Search among crystals that contain titanium for a given maximum zone-centre phonon frequency without LO shift

The task is to find, among 14 crystals that contain titanium, one whose maximum zone-centre phonon frequency without LO shift is 602.3 cm⁻¹ within 30.0 cm⁻¹. Calculations use BLYP in SIESTA, one crystal at a time. The table lists the mean nearest-neighbour distance of every candidate, taken from earlier calculations.

```
candidate         structure  mean nearest-neighbour distance (Å)
TiSiO4                 Cmmm                               1.8629
Ti3Au            Cu3Au type                               2.9151
MgTi3            Cu3Au type                               2.9627
PbTiO3     cubic perovskite                               2.1721
TiRu              CsCl type                               2.7063
TiO2               P4_2/nmc                               1.9054
Ti3Ag            Cu3Au type                               2.9289
TiSiO4                F-43m                               1.6795
TiPt              CsCl type                               2.7923
TiCo              CsCl type                               2.6110
Ti3Cu            Cu3Au type                               2.8353
TiZn              CsCl type                               2.7417
HfTi3                P4/mmm                               2.9460
TiGeO4                F-43m                               1.7833
```

The choice is guided by earlier results for crystals that contain titanium: where the mean nearest-neighbour distance is larger, the maximum zone-centre phonon frequency without LO shift is mostly lower.

The first candidate is TiCo. Its maximum zone-centre phonon frequency without LO shift comes out at 209.3 cm⁻¹. Too low. Next comes TiSiO4 (Cmmm), with a smaller mean nearest-neighbour distance of 1.8629 Å, giving 813.1 cm⁻¹. Joining the last two results by a straight line points to a mean nearest-neighbour distance of about 2.1241 Å. Among the rest, PbTiO3, at 2.1721 Å, is closest. Its result is 453.3 cm⁻¹. A straight line through the last two results puts the target at a mean nearest-neighbour distance of about 2.0441 Å. Of those left, TiO2 comes nearest (1.9054 Å) and gives 616.6 cm⁻¹. This is the crystal that was sought, and the search ends.